For Sr2RhS2O2 (Imm2), which strain along [001] under uniaxial stress gives a transverse strain of 0.408 %, to within 0.040 %? Calculations with PBE, run in Quantum ESPRESSO, will tell us. Calculations can only be run at the following settings: -1.5, -0.75, +0.75 and +1.5 %.

At -0.75 %, the first calculation gives 0.194 %.

At this stage the value is too low. We know that a crystal that is stretched in one direction usually shrinks across it, so we move to -1.5 % and obtain 0.398 %. The target of 0.408 % is met within the tolerance, and the search ends here.